Among 10 crystals of four elements, we want one with an effective hole mass of 0.254 mₑ, give or take 0.008 mₑ. The calculations use rSCAN in GPAW and treat one candidate per run. The relaxation of the structures was carried out with r2SCAN, before the calculations reported here. For each candidate, the minimum direct gap is already available from earlier calculations. The values are as follows.

```
candidate	structure	minimum direct gap (eV)
AlGa2In3P6	Pm	1.6
NbCu3Te2S2	Cmm2	1.6
Lu2BeP2S	P-6m2	1.7
Li2MoGeO6	R-3	2.8
AlB2PN2	I-4m2	1.6
Zn6TeSe3S2	Pm	1.4
Al2Ga6AsP7	P3m1	1.7
Zn7HgTe7Se	Pm	1.0
Mg2ZnCdSe4	Cm	2.0
Al6GaAs6N	Cm	1.1
```

Among crystals of four elements, a larger minimum direct gap has mostly gone with a larger effective hole mass in earlier results, and the search uses this to choose the next candidate.

For the first candidate, Lu2BeP2S, the calculation gives 0.426 mₑ.

The result is above the target. We move to a crystal with a smaller minimum direct gap, AlGa2In3P6 at 1.6 eV, and obtain 0.254 mₑ.

That is close enough: AlGa2In3P6 gives 0.254 mₑ. The search took two runs.